Which pressure yields a mean nearest-neighbour distance of 2.470 Å (within 0.001 Å) for Pr2CuS4 (I4/mmm)? We answer with PBEsol calculations in VASP. Runs are possible at 0, 1, 2 and 3 GPa, and at no other setting.

A first run at 0 GPa returns 2.489 Å.

The current result is too high. We use the fact that pressure usually brings the atoms closer together and choose 1 GPa as the next setting. This run gives 2.479 Å.

The last two runs, joined by a straight line, reach the target near 1.9 GPa. The run at 2 GPa, the nearest setting, returns 2.470 Å.

We accept this result, since it falls within the tolerance around the target 2.470 Å. The search ends after three runs.